# Selecting among crystals of space group I-4m2 by maximum zone-centre phonon frequency without LO shift

The question is which of 10 crystals of space group I-4m2 has a maximum zone-centre phonon frequency without LO shift of 550.65 cm⁻¹, within 8.00 cm⁻¹. The maximum zone-centre phonon frequency without LO shift is calculated with MACE-MPA-0 in MACE, for one candidate at a time.

The candidates and their known values of mean atomic mass are shown below.

| candidate | mean atomic mass (u) |
|---|---|
| ErNiRuSi2 | 77 |
| ZnGaCuIr | 98 |
| ZnNiPCl | 48 |
| Al5SbAs4 | 56 |
| Na2TiPbO4 | 46 |
| LaFePtSi2 | 89 |
| BaNiPdAs2 | 90 |
| Zn4CdS5 | 53 |
| CaCoNiAs2 | 62 |
| GaIn2SbAs2 | 95 |

The choice is guided by earlier results. For crystals of space group I-4m2, those with a higher mean atomic mass mostly show a lower maximum zone-centre phonon frequency without LO shift.

The search begins with ZnGaCuIr, which gives 174.18 cm⁻¹. This lies below the target. A crystal with a lower mean atomic mass is tried next: Na2TiPbO4, at 46 u. The result is 554.60 cm⁻¹. This is the crystal that was looked for. The search ends here.